Which of the crystals of 5 elements has the wanted band gap

Here the target is a band gap of 1.636 eV, within 0.200 eV. There are 9 crystals of 5 elements to choose from. We work through them one at a time with mBJ in VASP. The structures were relaxed beforehand with r2SCAN. We start from the mean atomic mass, which is known for all candidates:

```
candidate,mean atomic mass (u)
LiCdAgSiS4 (I-4),48
AlGa10InSb8As4 (P1),88
SrCaGaSbO6 (I-4),42
Cu2Ag4AsPSe8 (C2),81
BaCaZrHfO6 (I-4),54
YTaNbInO8 (P2),50
Al3GaIn2Sb5As (Cm),89
BaSr2Sn4PbO12 (I4/mmm),59
Li2ZnGeTe2Se2 (P1),71
```

For crystals of 5 elements, earlier results link mean atomic mass and band gap. Where the mean atomic mass is higher, the band gap is mostly smaller. That steers the search.

Our first choice is YTaNbInO8. The calculation gives 4.500 eV. That is too high. So we pick a crystal with a higher mean atomic mass: Cu2Ag4AsPSe8, whose mean atomic mass is 81 u. It gives 0.452 eV. The last two results, joined by a straight line, point to a mean atomic mass of roughly 72 u. Next: Li2ZnGeTe2Se2 (71 u), result 1.952 eV. The search ends here without a match. The results so far and the rule behind the search suggest that the wanted crystal should have a mean atomic mass between 71 u and 81 u. None of the untried candidates falls in that range. The closest result was that of Li2ZnGeTe2Se2, at 1.952 eV.